A crystal with the wanted band gap among crystals of space group Cm

Which of the 12 crystals of space group Cm has a band gap of 1.92 eV, give or take 0.03 eV? I checked one candidate at a time with PBE0@PBE calculations in GPAW. Relaxation of the structures was done earlier, with PBE+D3(BJ).

Each candidate's mean atomic mass was known in advance:

| candidate | mean atomic mass (u) |
|---|---|
| Al2GaIn3Se4S2 | 70.7 |
| WMoTe4 | 131.7 |
| WMoSe4 | 99.3 |
| WMoS4 | 68.0 |
| AlB7P2N6 | 15.5 |
| WMoO4 | 57.3 |
| AlGa2In3Se4S2 | 74.2 |
| Hf4Se3S5 | 92.6 |
| MgSn3O4 | 55.6 |
| In2TeSe | 109.1 |
| AlInSe2 | 74.9 |
| HfSeS | 96.5 |

For crystals of space group Cm, previous results suggest that the mean atomic mass and the band gap mostly move in opposite directions. Candidates with a higher mean atomic mass should therefore have a smaller band gap, and I chose on that basis.

Starting with WMoTe4, I got a band gap of 1.67 eV. That is too low, so the next candidate needed a lower mean atomic mass: In2TeSe, with 109.1 u. It gave 1.29 eV. That moved away from the target. So for In2TeSe the mean atomic mass alone doesn't decide it. To bring the value up, I chose MgSn3O4, with a lower mean atomic mass of 55.6 u, and it gave 2.50 eV. A linear estimate from the last two results gives a mean atomic mass of about 81.2 u. The nearest candidate still left was AlInSe2 (74.9 u), which gave 2.40 eV. Since the result was too high, I moved to a crystal with a higher mean atomic mass, WMoSe4 (99.3 u), and got 1.92 eV. This one fits, and the search ended after five runs.